Runs with MACE-MPA-0 in MACE determine at which strain along the line at right angles to a shortest lattice vector under uniaxial stress the film height of Hf2PtSeS5 (single layer) comes to 3.034 Å, within 0.004 Å. Results can be obtained for -1, 0, +1 and +2 %, but not for intermediate or other settings.

Starting at 0 %, the result is 3.073 Å. Since the value is too high and one point gives no direction, +1 % is tried next, giving 3.045 Å. Continuing in the same direction, a run at +2 % gives 3.026 Å. Settings +1 % and +2 % are neighbours, and their results lie on either side of the target, 3.034 Å. Neither is within tolerance, so no setting qualifies. The closest result is 3.026 Å, for +2 %, and a straight line between the two reaches the target at about +1.6 %.